**Finding the pressure at which Sn3SeS5 (P3m1) reaches a target density**

Here the pressure is varied until the density of Sn3SeS5 (P3m1) comes to 4.988 g/cm³, allowing 0.010 g/cm³ either way. Each run is a PBE+D3(BJ) calculation in VASP. Runs can be set up at 0, 0.5, 1 and 1.5 GPa, but not at any setting other than these.

Starting at 0 GPa, the calculation gives 4.773 g/cm³. Here it helps to recall that pressure raises the density. The value is currently too low, so the next run uses 1 GPa and gives 4.925 g/cm³. Fitting a straight line to the last two runs gives roughly 1.41 GPa. Taking the nearest available setting, 1.5 GPa, the result is 4.988 g/cm³. That falls within the tolerance around the target, which ends the search.

Here are all the runs described above, in the order they were made:

\begin{tabular}{lr}
\hline
pressure (GPa) & density (g/cm³) \\
\hline
0 & 4.773 \\
1 & 4.925 \\
1.5 & 4.988 \\
\hline
\end{tabular}